# Screening crystals that contain selenium for a wanted maximum zone-centre phonon frequency without LO shift

Question: which of 13 crystals that contain selenium has a maximum zone-centre phonon frequency without LO shift of 216.65 cm⁻¹, within 10.00 cm⁻¹? The maximum zone-centre phonon frequency without LO shift is calculated for one candidate at a time, with PET-OMat-S in UPET 0.3.1.

From previous calculations, the mean nearest-neighbour distance of each candidate is listed below.

\begin{tabular}{lr}
\hline
candidate & mean nearest-neighbour distance (Å) \\
\hline
Sn4Se3S5 (Cm) & 2.639 \\
Pb7Te6Se (C2/m) & 3.224 \\
TiCoCu2Se4 (I-42m) & 2.416 \\
ZnCd3PbTe4Se (C222) & 2.772 \\
K2Hg3Ge2Se8 (C2) & 2.558 \\
ZrWSe4 (P4/mmm) & 2.758 \\
KHf2InSe6 (Amm2) & 2.710 \\
Na3NbSe4 (I-43m) & 2.679 \\
BaSe (rock salt) & 3.344 \\
Mg2Hg2SeS3 (P3m1) & 2.528 \\
Ge2TeSe (Cm) & 2.723 \\
In8Te6SeS (Cmm2) & 2.931 \\
SnSeSN2 (I-4m2) & 2.129 \\
\hline
\end{tabular}

Among crystals that contain selenium, a larger mean nearest-neighbour distance mostly goes with a lower maximum zone-centre phonon frequency without LO shift, according to earlier results. The choice follows this. First candidate: Sn4Se3S5, with a maximum zone-centre phonon frequency without LO shift of 292.36 cm⁻¹. The result is above target. Next comes ZnCd3PbTe4Se, whose mean nearest-neighbour distance is larger at 2.772 Å, and it gives 160.99 cm⁻¹. Linear estimate: target at a mean nearest-neighbour distance near 2.716 Å. Of the remaining candidates, KHf2InSe6 at 2.710 Å comes closest. Result: 250.65 cm⁻¹. To bring the value down, ZrWSe4 is chosen (mean nearest-neighbour distance 2.758 Å, larger). Result: 213.84 cm⁻¹. Close enough to 216.65 cm⁻¹, so this crystal is the answer. Stopped after four runs.